For BN (R3m), the pressure is adjusted until the calculated phonon-limited hole mobility at 300 K lies within 0.5 cm²/(V s) of 140.3 cm²/(V s). All runs use r2SCAN+rVV10 in VASP. For the mobility, the bands were fitted to HSE06 in VASP, and the electron–phonon couplings come from a GGA in Quantum ESPRESSO. Only the settings 0, 1.5, 3 and 4.5 GPa can be computed.

A first calculation at 0 GPa returns 144.7 cm²/(V s).

With 1.5 GPa, the next run gives 140.6 cm²/(V s). This setting was chosen because the first run, made at the outermost available setting, gave a value above the target, which leaves settings on one side only. The deviation from 140.3 cm²/(V s) is within the tolerance. The search is complete after two runs.